The question is which biaxial strain in the (0001) plane gives MgTiBi2O6 (R-3) a mean nearest-neighbour distance of 2.046 Å, to within 0.002 Å. I answered it with PBEsol calculations in GPAW. Runs are only available at -3, -1.5, 0, +1.5 and +3 %.

First run at 0 %, result 2.061 Å.

So far the result is too high. Because stretching a crystal usually moves its atoms apart, the setting moves to −1.5 %, which gives 2.046 Å.

That meets the target of 2.046 Å within the tolerance, so no further runs are needed.